Among 11 crystals that contain nitrogen, one with a density within 0.30 g/cm³ of 7.59 g/cm³ is sought. Calculations with r2SCAN in the unnamed code are run for one candidate at a time.

Below, each candidate is shown with its mean atomic mass, which is available in advance.

```
candidate,mean atomic mass (u)
Zn3GaN4 (P-43m),40
Ga4CN2O (I-42m),42
Al6AsN5 (P31m),26
HfTi2Ta2NbN6 (Pmm2),68
Zr2TiN3 (P-3m1),45
V2CrWN2 (P4mm),61
Al3Ga2InN6 (P31m),35
Al3In2N5 (Immm),38
Y2GaInN4 (R-3m),52
HfMoN2 (Pnnm),76
Al5InSbN5 (P3m1),37
```

Within crystals that contain nitrogen, earlier results point to a higher density for those with a higher mean atomic mass, in most cases. This serves as a guide in the search.

1. The search begins with Ga4CN2O, which gives 5.92 g/cm³.
2. Since the value is below the target, a candidate with a higher mean atomic mass is chosen: Y2GaInN4, at 52 u. Its result is 6.80 g/cm³.
3. A linear estimate from the last two results gives a mean atomic mass of about 61 u. With 61 u, V2CrWN2 is the closest of the remaining crystals, and it yields 9.80 g/cm³.

After three runs, the search ends without a match. Judging from the computed results and the search rule, the mean atomic mass of the wanted crystal is expected to lie between 52 u and 61 u. No remaining candidate has a mean atomic mass in that interval. The closest result was that of Y2GaInN4, with 6.80 g/cm³.